# Screening crystals with the Heusler structure for a target Debye temperature

Task: among 13 crystals with the Heusler structure, find one with a Debye temperature of 273.2 K ± 10.0 K. Each candidate is calculated separately with r2SCAN in the unnamed plane-wave code.

Already available for every candidate is its mean atomic mass:

\begin{tabular}{lr}
\hline
candidate & mean atomic mass (u) \\
\hline
LiSc2Co & 38.9 \\
InFeCo2 & 72.1 \\
VRuGe2 & 74.3 \\
V2FeW & 85.4 \\
LiIn2Rh & 84.9 \\
TaNb2W & 137.7 \\
PtWGe2 & 131.0 \\
MnCo2Si & 50.2 \\
IrWGe2 & 130.3 \\
Al2NiRu & 53.4 \\
Al2CoNi & 42.9 \\
TaWMo2 & 139.2 \\
TiAlRu2 & 69.2 \\
\hline
\end{tabular}

In earlier results for crystals with the Heusler structure, mean atomic masses and Debye temperatures mostly move in opposite directions: a higher mean atomic mass, a lower Debye temperature. The selection follows this trend. The first candidate is Al2CoNi, with a Debye temperature of 627.1 K. Too high, so next comes a crystal with a higher mean atomic mass: TaNb2W, at 137.7 u. It gives 266.5 K. This crystal is the one sought, and the search ends here.